At what biaxial strain in the (110) plane does the maximum zone-centre phonon frequency without LO shift of AlP (zinc blende) come to 432 cm⁻¹, within a tolerance of 1 cm⁻¹? Calculations with PET-OMAD-S in UPET are used to find out. For this question the available runs cover -1.6, -0.8, 0, +0.8 and +1.6 % only.

At +1.6 %, the starting point, the calculation yields 422 cm⁻¹. The opening run sat at the end of the available range and fell short of the target. Only one direction is left to try, so 0 % follows, with a result of 432 cm⁻¹. With this the result falls inside the tolerance, so no further runs are needed.